### Pressure required for a given linear thermal expansion coefficient at 300 K of FeSi (P2_13)

Calculations with PBEsol in VASP 6.6.1 determine which pressure brings the linear thermal expansion coefficient at 300 K of FeSi (P2_13) to 5.2 ×10⁻⁶/K, within 0.1 ×10⁻⁶/K. For this search, runs are limited to 0, 4, 8, 12 and 16 GPa.

Run 1 is made at 4 GPa. Result: 6.4 ×10⁻⁶/K. Too high. A second run at 0 GPa is needed to see which way the value moves. It gives 6.9 ×10⁻⁶/K. Fitting a straight line to the last two results puts the target near 13.6 GPa. The run is made at 12 GPa, the nearest available setting, and gives 5.6 ×10⁻⁶/K. A straight line through the last two runs reaches the target at about 15.7 GPa. The nearest available setting is 16 GPa, which gives 5.2 ×10⁻⁶/K. The result matches 5.2 ×10⁻⁶/K within the tolerance. The search ends here.